Goal for SiGe (wurtzite): find the thickness of a hydrogen-capped film with (11-20) faces that gives an ionisation energy of 4.76 eV, to within 0.03 eV. Runs are done in GPAW at the r2SCAN level. We can set up runs at 5.9, 7.9, 9.9 and 11.9 Å and at no other setting.

The first setting tried is 5.9 Å, which gives 5.24 eV. Too high on the first run, which already used an extreme setting. The remaining choices all lie on one side. Trying 9.9 Å: 4.74 eV. Close enough to 4.76 eV. Stopped after two runs.